To find the strain along [010] under uniaxial stress that gives In3Cu7 (C2) a volume per atom of 14.92 Å³ (within 0.01 Å³), we ran a series of PBE calculations in Quantum ESPRESSO. For this question, the choice is limited to -2, -1, 0, +1 and +2 %, since those are the only settings at which runs are possible.

A first calculation at -1 % returns 14.97 Å³. At this point the result is too high. It is known that stretching a crystal usually gives it more volume. Following that, the next run uses -2 %, and the value there is 14.92 Å³. This is acceptably close to the target of 14.92 Å³, so the search is complete.